Finding a crystal with the wanted mean nearest-neighbour distance among crystals that contain nitrogen

This search covers 11 crystals that contain nitrogen. The goal is a mean nearest-neighbour distance of 2.146 Å within 0.004 Å, and we calculate candidates one at a time using PET-OMat-S in UPET 0.3.1.

The following table gives the known mean atomic mass of each candidate.

| candidate | mean atomic mass (u) |
|---|---|
| Ba3BiN (P6_3/mmc) | 127.00 |
| TaN (NiAs type) | 97.48 |
| Na4P3C4N (Fmm2) | 20.58 |
| Ta3NbN4 (C2/m) | 86.47 |
| ScIn2N3 (P3m1) | 52.77 |
| Y2Sc4AlN7 (Imm2) | 34.48 |
| Ta2Nb2CrN5 (P-6m2) | 66.97 |
| Sc2AlInN4 (Pmm2) | 35.97 |
| Hf5PCN3 (Cm) | 97.75 |
| CaMgHN (I4_1md) | 19.85 |
| ZrVN2 (R-3m) | 42.55 |

For crystals that contain nitrogen, earlier calculations suggest that the mean atomic mass and the mean nearest-neighbour distance tend to rise together: a higher mean atomic mass mostly means a larger mean nearest-neighbour distance. That guides which candidate to try. The search begins with Ta2Nb2CrN5. Its mean nearest-neighbour distance is 2.197 Å. Being too high, this points towards a lower mean atomic mass. The candidate ScIn2N3, with a mean atomic mass of 52.77 u, gives 2.147 Å. So this is the one, and no further candidates need checking.